### Which of the germanium-doped crystals has the maximum gap near the Fermi level we are after?

The task is to find which of 11 germanium-doped crystals has a maximum gap near the Fermi level of 3.60 eV, within 0.20 eV. We shall calculate the maximum gap near the Fermi level with r2SCAN+rVV10 in the unnamed plane-wave code, taking one candidate after another.

Earlier calculations give the distance to the site's neighbours for every candidate, as shown here.

| candidate | crystal structure | defect | mean distance to neighbours (Å) |
|---|---|---|---|
| BaLiP | P-62m | Ge-doped, cell of 27 atoms | 3.05 |
| CdSiP2 | I-42d | Ge-doped, cell of 40 atoms | 2.58 |
| AlPO4 | I-4 | Ge-doped, cell of 30 atoms | 1.92 |
| InGaZnO4 | R3m | Ge-doped, cell of 28 atoms | 1.87 |
| Sn3F8 | P2_1/c | Ge-doped, cell of 44 atoms | 1.81 |
| LaNbO4 | I4_1/a | Ge-doped, cell of 48 atoms | 1.78 |
| Y2Si2O7 | P2_1/m | Ge-doped, cell of 44 atoms | 1.74 |
| Bi3SbTe6 | R3m | Ge-doped, cell of 40 atoms | 3.05 |
| Sr4SnO6 | R-3c | Ge-doped, cell of 44 atoms | 1.96 |
| HgO | P3_221 | Ge-doped, cell of 24 atoms | 1.77 |
| LiNbO3 | R3c | Ge-doped, cell of 40 atoms | 2.24 |

A helpful pattern from earlier results on germanium-doped crystals is that a larger distance to the site's neighbours usually comes with a smaller maximum gap near the Fermi level. We follow it when choosing.

The first candidate is Ge-doped Bi3SbTe6. Its maximum gap near the Fermi level comes out as 0.52 eV.

Too low. Following the rule of thumb, we move to a smaller distance to the site's neighbours and try Ge-doped LiNbO3 (2.24 Å), which gives 1.80 eV.

That falls short of the target, so we choose a candidate with a smaller distance to the site's neighbours, namely Ge-doped Y2Si2O7 at 1.74 Å. The calculation gives 5.51 eV.

A linear estimate from the last two results suggests a distance to the site's neighbours of about 2.00 Å. Among those left, Ge-doped Sr4SnO6 is nearest at 1.96 Å. Its result is 3.62 eV.

That is close enough to the target of 3.60 eV, so the search ends with this crystal.